Using r2SCAN in GPAW, we look for the strain along [001] under uniaxial stress that brings the volume per atom of SrSi2 (I4_1/amd) to 23.18 Å³, within 0.03 Å³. You may choose only among -2.4, -1.2, 0, +1.2 and +2.4 %, since no other settings can be run.

We start at -2.4 %. This gives 22.62 Å³. To correct a value that is too low, we use the fact that stretching a crystal usually gives it more volume. This leads to 0 %, and the run gives 22.87 Å³.

The last two runs define a straight line, which crosses the target at about +3.0 %. At +2.4 %, the nearest available setting, the result is 23.16 Å³. That is close enough to 23.18 Å³, and no further runs are needed.

The following table shows each of the runs described above, in chronological order.

| strain (%) | volume per atom (Å³) |
|---|---|
| -2.4 | 22.62 |
| 0 | 22.87 |
| 2.4 | 23.16 |